Sc3BN4 (Pm): setting the volume per atom by pressure

For Sc3BN4 (Pm), the question is which pressure gives a volume per atom of 11.486 Å³, to within 0.040 Å³. It is answered with PBEsol calculations in VASP 6.6.1. Only the following settings can be calculated: 0, 3, 6 and 9 GPa.

The first run, at 0 GPa, gives 12.000 Å³. With the result too high and given that pressure lowers the volume per atom, the search moves to 6 GPa: 11.459 Å³. That meets the target of 11.486 Å³ within the tolerance, and the search stops after two runs.